# Screening of crystals that contain nitrogen for a target band gap

A search is made among 10 crystals that contain nitrogen for a band gap of 1.91 eV, within 0.08 eV. One candidate at a time is calculated, with PBE in GPAW. A separate r2SCAN relaxation preceded these calculations. The mean atomic mass of each candidate is already known and is listed below.

```json
[
  {"candidate": "TaNO (P2_1/c)", "mean atomic mass (u)": 70.3},
  {"candidate": "LaScAlN3 (P3m1)", "mean atomic mass (u)": 42.1},
  {"candidate": "InB2PN2 (P3m1)", "mean atomic mass (u)": 32.6},
  {"candidate": "AlGa3P2N2 (Cm)", "mean atomic mass (u)": 40.8},
  {"candidate": "HfTi2CN2 (P3m1)", "mean atomic mass (u)": 52.4},
  {"candidate": "NbN (zinc blende)", "mean atomic mass (u)": 53.5},
  {"candidate": "Y3AlN4 (Cm)", "mean atomic mass (u)": 43.7},
  {"candidate": "TiSiN2O (P2_1)", "mean atomic mass (u)": 24.0},
  {"candidate": "Mg3Si2Ge2SnN8 (P1)", "mean atomic mass (u)": 31.6},
  {"candidate": "InN (wurtzite)", "mean atomic mass (u)": 64.4}
]
```

Earlier results for crystals that contain nitrogen show that those with a higher mean atomic mass mostly have a smaller band gap. This was used to guide the choice.

The search starts with Y3AlN4, for which a band gap of 1.81 eV is obtained. Since the last value falls short of the target, a candidate with a lower mean atomic mass is chosen. LaScAlN3 (42.1 u) gives 0.00 eV. The result for LaScAlN3 moved away from the target, against the rule of thumb. So the mean atomic mass is not all that counts. The search continues. Since the last value falls short of the target, a candidate with a lower mean atomic mass is chosen. TiSiN2O (24.0 u) gives 2.47 eV. A linear estimate from the last two results places the target near a mean atomic mass of 28.1 u. The closest remaining candidate, Mg3Si2Ge2SnN8 at 31.6 u, gives 1.89 eV. This crystal matches the target, so the search is stopped. Total: four runs.